# Identifying a crystal with a given minimum direct gap among crystals that contain gallium

Which of 14 crystals that contain gallium has a minimum direct gap of 0.561 eV (tolerance 0.060 eV)? Candidates are evaluated sequentially with PBEsol in GPAW 26.7.0. Crystal structures were relaxed beforehand with r2SCAN.

The following table lists the known mean atomic mass of each candidate.

| candidate | structure | mean atomic mass (u) |
|---|---|---|
| AlGaIn2N4 | Cm | 47.8 |
| AlGa2Sb2P | P3m1 | 73.5 |
| Ga3AsP2 | P3m1 | 57.7 |
| AlGaIn2P4 | Cm | 56.3 |
| Ga2CuAuS4 | I-4 | 66.0 |
| AlGaIn2As4 | Cm | 78.3 |
| Al2GaAs3 | P3m1 | 58.1 |
| GaAlP2 | I-42d | 39.7 |
| YGa2InN4 | I-4 | 49.9 |
| Ga2O3 | R-3c | 37.5 |
| Ga3As2P | I-4m2 | 65.0 |
| GaAgTe2 | I-42d | 108.2 |
| AlGaIn6S8 | Amm2 | 65.1 |
| GaIn3P4 | Cm | 67.3 |

Among crystals that contain gallium, previous calculations indicate that those with a higher mean atomic mass mostly have a smaller minimum direct gap, which is used to select the next candidate.

1. Initial candidate: Ga3As2P, with 0.866 eV.
2. This is above the target, so the next candidate has a higher mean atomic mass: AlGa2Sb2P, with a mean atomic mass of 73.5 u. It gives 0.146 eV.
3. A linear estimate in mean atomic mass gives about 68.6 u. The best match left is GaIn3P4 (67.3 u), with 0.572 eV.

This crystal meets the criterion. The search ends after three runs.